Search among crystals of the Cu3Au type for a target maximum zone-centre phonon frequency without LO shift

Goal: find among 14 crystals of the Cu3Au type a crystal whose maximum zone-centre phonon frequency without LO shift is 230.6 cm⁻¹, within 4.0 cm⁻¹. Each candidate was calculated separately with r2SCAN in the unnamed plane-wave code.

Values of mean nearest-neighbour distance for all candidates were available from earlier calculations:

| candidate | mean nearest-neighbour distance (Å) |
|---|---|
| LaZn3 | 3.1404 |
| TiCu3 | 2.6453 |
| PtRu3 | 2.6992 |
| Zn3Au | 2.7570 |
| EuSn3 | 3.3632 |
| Cu3Au | 2.6400 |
| LiAg3 | 2.8592 |
| LaPd3 | 2.9706 |
| Zr3Hf | 3.1950 |
| YGa3 | 3.0027 |
| HfIr3 | 2.7874 |
| GaCu3 | 2.5798 |
| NbPt3 | 2.8100 |
| TiPt3 | 2.7724 |

For crystals of the Cu3Au type, earlier results indicated that the maximum zone-centre phonon frequency without LO shift is mostly lower where the mean nearest-neighbour distance is larger. The choice was guided by this.

1. The first candidate was EuSn3, and its maximum zone-centre phonon frequency without LO shift came out as 129.0 cm⁻¹.
2. Since the result was too low, we chose NbPt3, with a smaller mean nearest-neighbour distance (2.8100 Å). Its result was 165.2 cm⁻¹.
3. This was too low, so a crystal with a smaller mean nearest-neighbour distance came next: GaCu3, whose mean nearest-neighbour distance is 2.5798 Å. It gave 232.4 cm⁻¹.

The result was within the tolerance, and the search ended with this crystal.